For 17 films that contain antimony, the surface energy is calculated with PBEsol in Quantum ESPRESSO, candidate by candidate, until one reaches 0.527 J/m² within 0.040 J/m².

For each candidate, the mean nearest-neighbour distance is already known from earlier calculations:

```
candidate         crystal structure    film  mean nearest-neighbour distance (Å)
MnSb(10-10)               NiAs type   6.9 Å                                 2.66
SbO2(001)                      C2/c   6.5 Å                                 1.96
Sb4Te3Se3(110)                  P-1  14.0 Å                                 2.76
Sb2O3(001)                     Pccn  10.8 Å                                 2.01
In2SbAs(010)                     Cm  13.4 Å                                 2.68
TiCrSb2(11-20)                P-3m1   4.0 Å                                 2.66
Li2NbSbO6(11-20)                R-3   7.7 Å                                 1.91
SrAl2InSb(11-20)               P3m1   4.5 Å                                 2.82
Al3Sb2As(010)                  Imm2   6.4 Å                                 2.54
NaZnSb(100)                  P4/nmm   8.8 Å                                 2.81
AlIn2Sb2N(100)                I-4m2   8.2 Å                                 2.40
AlIn2SbP2(010)                 Imm2   6.3 Å                                 2.53
ZnSnSb2(001)                  P-4m2   4.7 Å                                 2.88
GaInBiSb(11-20)                 R3m   6.8 Å                                 2.74
CaHgSb(10-10)                 P-62m   6.9 Å                                 3.07
NiSb(11-20)               NiAs type   7.8 Å                                 2.51
GaSb(10-10)                wurtzite  14.9 Å                                 2.62
```

Earlier results for films that contain antimony show that those with a larger mean nearest-neighbour distance mostly have a lower surface energy. The search uses this to choose the next candidate. Calculation of NiSb(11-20) comes first and gives 1.132 J/m². The result lies above the target. Next is CaHgSb(10-10), whose mean nearest-neighbour distance of 3.07 Å is larger, and the calculation gives 0.526 J/m². This crystal meets the target of 0.527 J/m², found after two runs.